The search covers 8 crystals that contain calcium. Target: a formation energy of -0.5773 eV/atom, tolerance 0.0900 eV/atom. Each candidate is calculated separately with PBEsol in GPAW.

Mean nearest-neighbour distance for each candidate, from earlier calculations:

| candidate | mean nearest-neighbour distance (Å) |
|---|---|
| CaZn3F8 (Pm-3m) | 2.195 |
| CaFe2P2 (I4/mmm) | 2.353 |
| CaMg3 (Fm-3m) | 3.208 |
| CaMgSi (P4/nmm) | 2.856 |
| RbCaInP2 (P-4m2) | 2.854 |
| CaZn2 (Imma) | 2.749 |
| CaHfO3 (cubic perovskite) | 2.210 |
| Rb2CaSnBrCl5 (Amm2) | 2.846 |

The choice of candidate follows a trend seen in earlier results for crystals that contain calcium. There, a larger mean nearest-neighbour distance mostly comes with a higher formation energy. The first candidate is CaZn3F8, with a formation energy of -2.5798 eV/atom. To raise the value, a crystal with a larger mean nearest-neighbour distance is taken: RbCaInP2, at 2.854 Å. Its result is -0.5387 eV/atom. This crystal satisfies the requirement, so no further candidates are checked. Total: two runs.